### Tuning ZnTe (zinc blende) to a wanted entropy at 298 K by varying the pressure

To find the pressure that brings the entropy at 298 K of ZnTe (zinc blende) to 39.70 J/(K·mol of atoms) (within 0.06 J/(K·mol of atoms)), I ran a series of PBEsol calculations with VASP 6.6.1. The choice is limited to 0, 1.5, 3 and 4.5 GPa, so any answer has to be one of those.

I started at 0 GPa, which gives 40.98 J/(K·mol of atoms).

Too high on the first try, and that try was already at one end of the range. So the remaining candidates all lie on one side, and the next run uses 1.5 GPa, giving 40.45 J/(K·mol of atoms).

Fitting a straight line to the last two runs suggests 3.6 GPa. The closest setting on offer is 3 GPa, and the result is 40.04 J/(K·mol of atoms).

The linear estimate through the last two runs is about 4.2 GPa. Running the nearest setting, 4.5 GPa, gives 39.73 J/(K·mol of atoms).

That meets the target within the tolerance, and the search ends here.